To identify which of 8 crystals that contain oxygen reaches an effective hole mass of 0.6 mₑ within 0.1 mₑ, the effective hole mass is calculated candidate by candidate with PBEsol as implemented in VASP 6.6.1. Prior to these calculations, the structures were relaxed with LDA.

For each candidate, the band gap obtained in earlier calculations is given in the table below.

| candidate | structure | band gap (eV) |
|---|---|---|
| ZrHfIn4Si2O14 | Cm | 2.9 |
| NbInPb2O6 | P4/mmm | 0.7 |
| Al2O3 | C2/m | 4.7 |
| LuTaO4 | Pc | 3.7 |
| ScInCdO4 | R3m | 1.3 |
| InPb2SbO6 | P4/mmm | 0.7 |
| Mg2GeSnO6 | R3 | 3.5 |
| Ge3SnO8 | C2/m | 1.5 |

The choice of candidates was guided by earlier results for crystals that contain oxygen, according to which those with a larger band gap mostly show a larger effective hole mass. The first crystal examined is ScInCdO4, and its effective hole mass is 2.0 mₑ. This result is too high, so a crystal with a smaller band gap is taken next: NbInPb2O6, with a band gap of 0.7 eV. It gives 0.6 mₑ. The target of 0.6 mₑ is reached within the tolerance, and the search was completed after two runs with this crystal.